**Crystals that contain chlorine: search by effective electron mass**

Among 12 crystals that contain chlorine, one with an effective electron mass of 0.213 mₑ (tolerance 0.040 mₑ) is wanted. Candidates are calculated singly with GLLB-SC in GPAW. The geometries used here were relaxed with r2SCAN in a separate step. The band gap of each candidate is known from earlier calculations:

| candidate | structure | band gap (eV) |
|---|---|---|
| CaCl2 | rutile | 9.57 |
| KClO3 | Pnma | 8.73 |
| SnBrCl | Cmmm | 2.78 |
| PbBrCl | Cmmm | 4.45 |
| RbPbCl3 | cubic perovskite | 3.51 |
| CdCl2 | rutile | 4.47 |
| BaClF | P4/nmm | 9.51 |
| SnPbCl2F2 | P4mm | 4.45 |
| Cu4I3Cl | P-43m | 2.40 |
| AuCl | I4_1/amd | 3.15 |
| CuCl | zinc blende | 2.54 |
| CsPbCl3 | cubic perovskite | 3.59 |

Among crystals that contain chlorine, a larger band gap has mostly gone with a larger effective electron mass in earlier results. The search uses this to pick candidates.

1. Starting with SnPbCl2F2, we obtain an effective electron mass of 0.498 mₑ.
2. That is too high, so a crystal with a smaller band gap comes next: RbPbCl3, with a band gap of 3.51 eV. It gives 0.307 mₑ.
3. The last two results, on a straight line, reach the target at a band gap of about 3.05 eV. We take AuCl (3.15 eV), the nearest remaining, and get 1.247 mₑ.
4. The result for AuCl moved away from the target, against the rule of thumb, so the band gap is not all that counts. Since the value is too high, we choose Cu4I3Cl, whose band gap is smaller at 2.40 eV. The result is 0.206 mₑ.

With this result, the sought crystal is found and the search is complete.